**Shear modulus across a set of crystals that contain calcium**

Among 11 crystals that contain calcium, a crystal with a shear modulus within 2.0 GPa of 73.6 GPa is sought. Each candidate is calculated in turn with PET-OMAD-S, using UPET 0.3.1. The table below lists the volume per atom of each candidate from earlier calculations.

\begin{tabular}{lr}
\hline
candidate & volume per atom (Å³) \\
\hline
CaSnB2O6 (R-3) & 10.99 \\
Ca2CdPd2 (Immm) & 22.00 \\
Sr3CaZn2W2O12 (P1) & 12.21 \\
Ca2Si (antifluorite) & 29.64 \\
CaH2 (Pnma) & 11.39 \\
SrCa3Te4 (Pm-3m) & 32.43 \\
Ca4CCl4 (I4/mmm) & 21.06 \\
CaB6 (Pm-3m) & 10.05 \\
CaInGe (P-62m) & 23.94 \\
SrCaAsI (Pmm2) & 43.18 \\
Ca4Se3O (Pm-3m) & 22.84 \\
\hline
\end{tabular}

Earlier results for crystals that contain calcium show that those with a larger volume per atom mostly have a lower shear modulus. This trend guides the choice of candidates.

A first calculation for CaH2 gives 31.9 GPa. The value is too low, so we turn to CaB6, whose volume per atom is smaller at 10.05 Å³. Its result is 73.5 GPa. This crystal meets the target of 73.6 GPa within the tolerance, and the search stops.